**Determination of the biaxial strain in the (001) plane required for a target effective hole mass in GeSnSe2 (Pmc2_1)**

The aim was to identify the biaxial strain in the (001) plane at which GeSnSe2 (Pmc2_1) has an effective hole mass of 0.285 mₑ, within 0.005 mₑ. To this end, LDA calculations were carried out with PySCF. The crystal structures had been relaxed beforehand with rev-vdW-DF2. Runs can be performed only at the settings -1.5, -0.75, 0, +0.75 and +1.5 %, and no intermediate values are accessible.

A first run at 0 % gave 0.323 mₑ. A second run at −1.5 % was made to determine the direction, since the first value was too high. It yielded 0.283 mₑ. The deviation from the target of 0.285 mₑ is smaller than the tolerance, and the search was stopped at this point.